Using VASP 6.6.1 with G0W0@PBE, runs for ZnO (zinc blende) at different values of biaxial strain in the (111) plane are made until the minimum direct gap comes within 0.010 eV of 1.757 eV. For the structures, a prior PBEsol relaxation was used. Of all possible settings, only 0, +1, +2 and +3 % can be used in a run.

A first run is made at 0 % and gives 1.813 eV. With the starting run at the edge of the range and its value too high, all remaining candidates lie on one side. Result for +2 %: 1.674 eV.

The target should fall at about +0.8 %, going by a straight line through the last two runs. +1 % is the nearest available choice and gives 1.759 eV. That is within tolerance, so the search stops here.